Which of 10 films that contain phosphorus has a surface energy of 0.956 J/m², within 0.030 J/m²? We calculate the surface energy with r2SCAN in the unnamed plane-wave code, one candidate at a time.

We know the mean nearest-neighbour distance of each candidate from earlier calculations, and the table shows these values.

```
candidate        crystal structure    film  mean nearest-neighbour distance (Å)
Sr2ZnAsP(110)               Cmc2_1   4.1 Å                               2.5768
BP(11-20)                 wurtzite   7.9 Å                               1.9087
LaZnPO(100)                 P4/nmm   8.0 Å                               2.3267
NaSnP(11-20)                P6_3mc   5.9 Å                               2.6333
Ba4P2O(110)                   Cmce   6.5 Å                               2.7607
BaAgP(11-20)              P6_3/mmc  11.1 Å                               2.7552
Cs4CdAsP(11-20)                R3m  15.5 Å                               3.0827
Ga3As2P(100)                 I-4m2  10.0 Å                               2.3908
Ga6Sb2AsP3(100)                 C2  18.4 Å                               2.4183
K4ZnP2(11-20)                 R-3m   5.6 Å                               2.7248
```

Among films that contain phosphorus, a larger mean nearest-neighbour distance mostly goes with a lower surface energy, as earlier results show. The search uses this to choose its candidates.

Starting with Cs4CdAsP(11-20), we find a surface energy of 0.232 J/m².

A smaller mean nearest-neighbour distance should raise the value, so we try Sr2ZnAsP(110) (2.5768 Å) and find 0.709 J/m².

A linear estimate from the last two results points to a mean nearest-neighbour distance near 2.3148 Å. The closest remaining candidate is LaZnPO(100) (2.3267 Å), which yields 0.968 J/m².

The crystal thus fulfils the condition, and the search ends after three runs.